For Ba2Bi (I4/mmm), the biaxial strain in the (001) plane is sought that yields a density of 5.676 g/cm³, with a tolerance of 0.010 g/cm³. Answers are obtained from PBE calculations carried out with VASP. Runs could be performed exclusively at -1, 0, +1 and +2 %, and no intermediate settings were considered.

The first run, at 0 %, gives 5.763 g/cm³. The value obtained so far is too high. Since stretching a crystal usually lowers its density, the next run used +1 %, which gave 5.675 g/cm³. This falls within the tolerance, and the search is accordingly concluded.